Target for this search: an elastic constant C13 of 107.1 GPa, within 4.0 GPa, among 17 crystals of space group I4_1/a. Candidates are calculated in turn with PBEsol in VASP 6.6.1. Earlier calculations already provide mean nearest-neighbour distance for all candidates, summarised in this table.

| candidate | mean nearest-neighbour distance (Å) |
|---|---|
| AgTcO4 | 1.84 |
| BaMoO4 | 1.93 |
| CaMoO4 | 1.89 |
| ZrHfO4 | 2.06 |
| ZrGeO4 | 1.84 |
| BiPO4 | 1.70 |
| BaWO4 | 1.95 |
| CaWO4 | 1.90 |
| RbTcO4 | 1.91 |
| YAsO4 | 1.82 |
| SrMoS4 | 2.33 |
| SrWO4 | 1.92 |
| AgIO4 | 1.93 |
| SrMoO4 | 1.91 |
| InAsO4 | 1.81 |
| GeSnO4 | 1.84 |
| BiVO4 | 1.84 |

For crystals of space group I4_1/a, earlier results indicate that elastic constant C13 mostly falls where mean nearest-neighbour distance is larger. The search uses this to pick candidates. The search begins with CaMoO4, which gives 49.2 GPa. The value lies below the target. A candidate with a smaller mean nearest-neighbour distance is needed. BiPO4, at 1.70 Å, gives 106.1 GPa. Here the result is within the tolerance around the target 107.1 GPa, so this is the crystal sought.